Target transverse strain of Mn2In8CuAu (P422) via control of strain along [110] under uniaxial stress

Target: transverse strain of Mn2In8CuAu (P422) equal to -0.3 %, tolerance 0.1 %. Variable: strain along [110] under uniaxial stress. Method: PBE. Program: VASP 6.6.1. Runs are available only at the following settings: -2, -1, +1 and +2 %.

At -1 %, the calculated value is 0.3 %. The current result is too high. It is known that a crystal that is stretched in one direction usually shrinks across it. Accordingly, +2 % is chosen next. Result: -0.6 %. A straight line through the last two runs reaches the target at about +1.0 %. The nearest available setting is +1 %, which gives -0.3 %. The result agrees with the target of -0.3 % within the tolerance. The search is complete after three runs.